## Target minimum direct gap of K2HgO2 (I4/mmm): scan over biaxial strain in the (110) plane

The aim was to find the biaxial strain in the (110) plane at which the minimum direct gap of K2HgO2 (I4/mmm) reached 2.36 eV, within 0.01 eV. This was answered with PBEsol calculations in GPAW 26.7.0. Only the settings -3, -2, -1 and 0 % were available for the runs.

The run at 0 % came first and gave 2.32 eV. With the first run already at the end of the available settings and its result too low, only one side was left to search. The run at -2 % followed and gave 2.40 eV. The last two runs, joined by a straight line, met the target near -1.0 %. The next run used -1 %, as near as was available, and gave 2.36 eV. The result fell within the tolerance, and no further runs were needed.

The following table lists the runs in the order they were made.

| strain (%) | minimum direct gap (eV) |
|---|---|
| 0 | 2.32 |
| -2 | 2.40 |
| -1 | 2.36 |